Control of the mean nearest-neighbour distance of MgZn3Cd2O6 (Cm) by the strain along [001] under uniaxial stress

For MgZn3Cd2O6 (Cm), we search for the strain along [001] under uniaxial stress that gives a mean nearest-neighbour distance of 2.0293 Å, within 0.0004 Å, using MACE-MPA-0 as implemented in MACE. We compute this quantity only at -3, -1.5, 0, +1.5 and +3 %.

Starting at 0 %, we obtain a value of 2.0314 Å. Because stretching a crystal usually moves its atoms apart and the present value is too high, we choose −3 % as the next setting. It gives 2.0274 Å. The straight line through the two most recent points crosses the target at roughly −1.6 %. Running at −1.5 %, as close as the settings allow, gives 2.0294 Å. This run satisfies the tolerance and completes the search.